The question here is which of 10 crystals with the half-Heusler structure has a Young's modulus of 86.9 GPa, within 8.0 GPa, with the Young's modulus calculated for one candidate at a time at the PET-OMat-S level in UPET 0.3.1.

Earlier calculations provide the formation energy for every candidate, as summarised below.

```
candidate,formation energy (eV/atom)
ZrNiGe,-0.770
CoPtGe,-0.193
LiMgSn,-0.124
AlInPt,-0.601
MgCuSn,-0.185
HfAlPd,-0.532
CoRuSi,-0.015
HfNiSi,-0.807
ZrCoP,-0.999
LiCeBi,-0.403
```

Earlier results for crystals with the half-Heusler structure show that those with a higher formation energy mostly have a lower Young's modulus, and this trend guided the choice of candidates.

The first candidate is CoPtGe, whose Young's modulus comes out as 124.2 GPa.

The value lies above the target, which points to a candidate whose formation energy is higher. For CoRuSi, with −0.015 eV/atom, the result is 86.9 GPa.

This value matches the target of 86.9 GPa within the tolerance, so this crystal is the one sought.